We want to find the biaxial strain in the (100) plane at which SnO2 (rutile) has a mean nearest-neighbour distance of 2.046 Å, give or take 0.001 Å. To find it, we run r2SCAN-L calculations in VASP. The available settings are limited to -3.6, -2.4, -1.2 and 0 %.

Starting at -2.4 %, the result is 2.055 Å. Our current value is too high, and stretching a crystal usually moves its atoms apart. The search therefore moves to -3.6 %, which gives 2.046 Å. The result falls within the tolerance, so the search is finished after two runs.